Finding the biaxial strain in the (0001) plane that gives ScAlO3 (R3c) its wanted in-plane stress

We ask at which biaxial strain in the (0001) plane the in-plane stress of ScAlO3 (R3c) reaches 8.211 GPa, within 0.800 GPa, and answer this with calculations using LDA in Quantum ESPRESSO 7.5. Only the settings -1.6, -0.8, +0.8 and +1.6 % enter the calculations, so the answer must come from among them.

The search starts at +0.8 %, where the result is 3.954 GPa. The current result is too low, and more stretching needs more tensile stress. The next run therefore uses +1.6 % and yields 7.740 GPa. The value now falls within the tolerance, which ends the search after two runs.